This section records a search among 12 crystals that contain carbon for one with a mean nearest-neighbour distance of 2.0063 Å, within 0.0500 Å. Each candidate was calculated in turn with LDA in CP2K. Below, each candidate is listed with its known mean atomic mass.

| candidate | structure | mean atomic mass (u) |
|---|---|---|
| Na6TeC | P-6m2 | 34.69 |
| Si2C | P-3m1 | 22.73 |
| Al2TlPC | P4mm | 60.27 |
| Zr4Sb4C | I4/mmm | 95.99 |
| ZrTiMo2C4 | C2/m | 47.38 |
| Si2GeC | R3m | 35.20 |
| ZnCdC2O6 | R-3 | 29.78 |
| Si6SnC | R3m | 37.40 |
| MgAg2C2O6 | R-3 | 32.73 |
| Ge2C3 | R3m | 36.26 |
| Ti4AlGaC2 | P-6m2 | 39.02 |
| Y2C3N6 | C2/m | 27.08 |

For crystals that contain carbon, earlier results indicate that a higher mean atomic mass mostly goes with a larger mean nearest-neighbour distance, and I chose the candidates with this in mind.

1. For the first candidate, Zr4Sb4C, the mean nearest-neighbour distance is 2.6163 Å.
2. Too high, so I looked for a lower mean atomic mass and took ZrTiMo2C4 (47.38 u). The result is 2.1309 Å.
3. A straight line through the last two results puts the target at a mean atomic mass of about 34.90 u. Of the remaining candidates, Na6TeC comes nearest, at 34.69 u. It gives 2.6262 Å.
4. Against the rule of thumb, Na6TeC took the result further from the target. The mean atomic mass alone does not decide the outcome, and the search goes on. Since the result is too high, the next candidate has a lower mean atomic mass. I chose Si2C (22.73 u), which gives 1.9725 Å.

This crystal is the one I was looking for.